We look for the pressure at which Sr3Hf2SnO9 (P4/mmm) has a lattice parameter a of 4.0625 Å. A difference of 0.0030 Å is allowed. The runs use r2SCAN in VASP 6.6.1. The available settings are 0, 2.5, 5 and 7.5 GPa. Runs at any other setting are not possible.

The first run, at 0 GPa, gives 4.0991 Å. So far the result is too high. Because pressure usually shortens the lattice parameters, the next setting is 2.5 GPa. It gives 4.0801 Å. Fit a straight line to the last two points. It predicts the target at about 4.8 GPa. So we try 5 GPa, which gives 4.0623 Å. That is within the tolerance, so the search stops here.